The task is to find which of 12 crystals of the CsCl type has a Debye temperature of 224.30 K, within 10.00 K. The Debye temperature is calculated for one candidate at a time with PBEsol in CP2K 2026.2.

For each candidate, the mean atomic mass is known in advance. The values are as follows.

| candidate | mean atomic mass (u) |
|---|---|
| ScAg | 76 |
| TiRu | 74 |
| MnRh | 79 |
| TiTc | 72 |
| AlRu | 64 |
| LiHg | 104 |
| InPd | 111 |
| RuGe | 87 |
| AlNi | 43 |
| AlCo | 43 |
| MnAu | 126 |
| FeCo | 57 |

The selection relies on a trend seen in earlier results for crystals of the CsCl type: a higher mean atomic mass mostly accompanies a lower Debye temperature.

Starting with AlRu, the calculated Debye temperature is 528.07 K. The result is too high. The next candidate therefore has a higher mean atomic mass: InPd, at 111 u, which gives 230.13 K. With this result the target of 224.30 K is met within the tolerance, and the search among the crystals ends here.